## Biaxial strain in the (001) plane as a handle on the volume per atom of InPt3 (Cu3Au type)

The goal is a volume per atom of 15.726 Å³, within 0.009 Å³, for InPt3 (Cu3Au type). The setting to adjust is the biaxial strain in the (001) plane, and each run uses PBEsol in the unnamed code. Runs can only be set up at the following settings: -1.5, -1, -0.5 and 0 %.

We start at -1 % and obtain 15.790 Å³. So far the result is too high, and it is known that stretching a crystal usually gives it more volume. The search therefore continues with -1.5 % and obtains 15.727 Å³. With this, the result is within the tolerance and we stop after two runs.